## Determination of the number of layers at which MoS2 (R3m) attains a prescribed band gap

At which number of layers does the band gap of MoS2 (R3m) come to 1.48 eV, within 0.06 eV? Calculations with HSE06@PBE, carried out in GPAW 26.7.0, are used to answer this. The geometries used here come from a relaxation carried out beforehand with PBE+D3(BJ). Calculations can be carried out only at the following settings: 1, 2, 3 and 5 layers.

Starting at 5 layers, the calculation gives 1.30 eV.

The first run, at the extreme setting, gave a value that was too low, which leaves only one direction open. The run at 3 layers comes next and yields 1.51 eV.

This is within the tolerance, and the search ends here.